### Tuning the band gap of Ge5SnN8 (F-43m) by strain along [001] under uniaxial stress

This search looks for the strain along [001] under uniaxial stress at which Ge5SnN8 (F-43m) has a band gap of 2.551 eV, within 0.007 eV. Each run uses HSE06@PBE in GPAW 26.7.0. The structures used here come from an earlier relaxation with PBE. Runs are available only at -1.6, -0.8, 0, +0.8 and +1.6 %.

The first setting is 0 %. It gives 2.493 eV. The result is too low. To learn the direction, a second run is made at -1.6 %. It gives 2.552 eV. No further runs are needed. The tolerance is met. Between the runs, interpolation gives about -1.573 % for exactly 2.551 eV.